Calculations with LDA in the unnamed plane-wave code are run on 8 films that contain antimony in turn. The aim is a surface energy of 0.582 J/m². The tolerance is 0.007 J/m². The following table lists the mean nearest-neighbour distance of each candidate. These values come from earlier calculations.

| candidate | crystal structure | film | mean nearest-neighbour distance (Å) |
|---|---|---|---|
| GaInSbAs(11-20) | R3m | 8.5 Å | 2.538 |
| InSb(110) | zinc blende | 4.6 Å | 2.752 |
| GaSb(11-20) | wurtzite | 6.4 Å | 2.606 |
| Al2InBSb4(11-20) | R3m | 6.3 Å | 2.452 |
| Li3Sb(11-20) | P6_3/mmc | 4.6 Å | 2.630 |
| K3Sb(110) | Fm-3m | 14.5 Å | 3.431 |
| ZnSb2(001) | Pa-3 | 6.6 Å | 2.688 |
| Ni3Sn2Sb2(001) | C2/m | 10.1 Å | 2.498 |

Earlier results for films that contain antimony show that those with a larger mean nearest-neighbour distance mostly have a lower surface energy. This guides the choice of candidates. Candidate one is GaSb(11-20). It yields 0.597 J/m². The target is lower than this result. The next choice is Li3Sb(11-20), whose mean nearest-neighbour distance is larger, at 2.630 Å. It gives 0.579 J/m². Its result matches the target of 0.582 J/m² within the tolerance. This crystal is the one sought.